### Picking a candidate from indium-doped crystals with a given change in volume per atom

Out of 11 indium-doped crystals, the goal is one with a change in volume per atom of 2.06 %, within 0.10 %. Candidates are calculated one after another with PBEsol in VASP.

Here are the distances to the site's neighbours of the candidates, taken from calculations done before:

```
candidate  crystal structure                                                                defect  mean distance to neighbours (Å)
Zr10Sn7                P-31m                                            In-doped, cell of 34 atoms                           2.8224
ZnCd5Se6                  R3                                            In-doped, cell of 24 atoms                           2.7221
SiC                   P6_3mc                                            In-doped, cell of 48 atoms                           2.1167
FeBO3                   R-3c                                            In-doped, cell of 40 atoms                           2.1378
Zn3N2                   Ia-3                                            In-doped, cell of 40 atoms                           2.1883
Si2Ge3Sn                  Cm                                            In-doped, cell of 24 atoms                           2.5595
Mg3ZnSe4                Cmmm                                            In-doped, cell of 32 atoms                           2.7633
GeTe                     R3m  In-doped, −1.5% biaxial strain in the (0001) plane, cell of 32 atoms                           3.0236
ZnSiO3                   R3m                                            In-doped, cell of 35 atoms                           2.1731
Cu2HgSiS4             Pmn2_1                                            In-doped, cell of 32 atoms                           2.6315
TiSn3SeS7                 Cm                                            In-doped, cell of 24 atoms                           2.6228
```

Among indium-doped crystals, a larger distance to the site's neighbours has mostly gone together with a smaller change in volume per atom in earlier results, and we can use that to pick candidates.

The calculation for In-doped TiSn3SeS7, the first candidate, gives −0.49 %. That is too low, so the next candidate should have a smaller distance to the site's neighbours: In-doped SiC, with 2.1167 Å. It gives 1.99 %. So this crystal is the one, found after two runs.